Finding the biaxial strain in the (100) plane that gives WMoO6 (P4cc) a chosen maximum zone-centre phonon frequency without LO shift

The aim is to find the biaxial strain in the (100) plane at which WMoO6 (P4cc) has a maximum zone-centre phonon frequency without LO shift of 1036.8 cm⁻¹, within 0.5 cm⁻¹. The runs use PBEsol in the unnamed plane-wave code. Calculations are available only at -1.5, -1, -0.5 and 0 %.

At 0 %, the first result is 1034.3 cm⁻¹. A result that is too low at an extreme setting leaves settings on one side only. The search therefore continued with -0.5 %. This run gave 1037.1 cm⁻¹. With 1037.1 cm⁻¹ at -0.5 %, the target is met. The search used two runs.